Objective: a volume per atom of 18.988 Å³ ± 0.040 Å³ for In4Cu3 (I4/mmm), reached by adjusting the biaxial strain in the (100) plane. Method: r2SCAN, run in the unnamed code. The available settings are limited to -1.5, 0, +1.5 and +3 %, and no runs are possible in between.

A first run at 0 % gives a value of 19.200 Å³.

The result so far is too high, and stretching a crystal usually gives it more volume. On that basis the search continues with -1.5 %, which returns 18.992 Å³. The search ends here, since the result is close enough to the target. Total: two runs.